To establish the pressure that gives SrMnSn (P4/nmm) a lattice parameter a of 4.5911 Å, within 0.0050 Å, a series of CHGNet 0.3.0 calculations is run in the chgnet package. Calculations are available only at 0, 0.5, 1, 1.5 and 2 GPa.

At 0 GPa, the starting point, the calculation gives 4.6707 Å. So far the result is too high. It is known that pressure usually shortens the lattice parameters. The search therefore moves to 0.5 GPa, and the result there is 4.6333 Å.

A linear estimate from the last two runs places the target at about 1.06 GPa. The run is made at 1 GPa, the nearest available setting, and gives 4.6124 Å. On a linear estimate from the last two points, the target would be met at about 1.51 GPa. A run at 1.5 GPa, the nearest setting available, gives 4.5919 Å. This lies within the tolerance, and no further runs are required.